### PbSe (rock salt): solving for the thickness of a film with (110) faces at a wanted band gap

Question: at what thickness of a film with (110) faces does the band gap of PbSe (rock salt) reach 0.757 eV, within 0.040 eV? I answered this with PBE calculations in PySCF 2.15.1. The input structures are LDA-relaxed. There are no runs outside 4.4, 8.7, 13.1 and 17.4 Å, so intermediate settings cannot be checked.

First run, at 4.4 Å: 1.478 eV. Result of the first run is too high, and it was taken at the outermost setting. The search therefore continues on the only side left, with 13.1 Å, giving 0.771 eV. This meets the target within the tolerance. Total: two runs.